**Locating the strain along [110] under uniaxial stress at which TmVO4 (I4_1/amd) reaches a target transverse strain**

The aim is to find the strain along [110] under uniaxial stress that brings the transverse strain of TmVO4 (I4_1/amd) to 0.8 %, within 0.1 %. We answer this with PBE in VASP. The available settings are limited to -2, -1, +1 and +2 %.

The search begins at -1 %, which gives 0.4 %. We know that a crystal that is stretched in one direction usually shrinks across it. As the present value is too low, the search continues with -2 % and obtains 0.8 %. The result meets the target of 0.8 % within the tolerance, so the search stops after two runs.